The question is at which biaxial strain in the (001) plane the minimum direct gap of Al5GaAs2P4 (Cm) reaches 1.853 eV, within 0.010 eV. We answer it with r2SCAN+rVV10 calculations in VASP. Keep in mind that the geometries come from an earlier relaxation with r2SCAN. Keep in mind that the calculations are available at -2, -1, 0, +1 and +2 % and at no other settings.

The first run, at 0 %, gives 1.903 eV.

Since the value is too high and one run says nothing about direction, we add a run at +1 %, which yields 1.857 eV. This falls inside the tolerance, so no further runs are needed. In total the search took two runs.